**Finding the strain along [0001] under uniaxial stress that gives HfTi3WC5 (R3m) a chosen mean nearest-neighbour distance**

Our task is to find the strain along [0001] under uniaxial stress for which the mean nearest-neighbour distance of HfTi3WC5 (R3m) comes to 2.1823 Å, allowing a deviation of 0.0005 Å. The calculations are done with PBEsol in VASP 6.6.1. The available settings are 0, +1, +2 and +3 %. Any answer therefore has to be one of these values.

At 0 %, the starting point, the calculation yields 2.1717 Å. The result so far is too low. Since stretching a crystal usually moves its atoms apart, the next setting should lie on the side that corrects this, so we ran +1 %, which gave 2.1751 Å. A straight line through the last two runs reaches the target at about +3.1 %. The nearest available setting is +3 %, which gives 2.1825 Å. The value is within the tolerance, which completes the search after three runs.